### Determination of the biaxial strain in the (10-10) plane at which TiWPC (R3m) attains a specified mean nearest-neighbour distance

The aim is a mean nearest-neighbour distance of 2.215 Å (tolerance 0.001 Å) for TiWPC (R3m), to be reached by adjusting the biaxial strain in the (10-10) plane. All runs are carried out with UPET at the PET-MAD-S 1.6 level. No settings other than 0, +1.2, +2.4 and +3.6 % are available for runs.

The initial run is carried out at +2.4 % and gives 2.220 Å. The value is above the target, and the direction of change is not yet known, so 0 % is tried next. It gives 2.229 Å. A linear estimate from the last two results places the target near +3.7 %. The closest setting available is +3.6 %, which yields 2.215 Å. The tolerance is met, and no further runs are needed. In all, three runs were made.

The following table lists every run mentioned in the preceding text, in the sequence in which the runs were made.

| strain (%) | mean nearest-neighbour distance (Å) |
|---|---|
| 2.4 | 2.220 |
| 0 | 2.229 |
| 3.6 | 2.215 |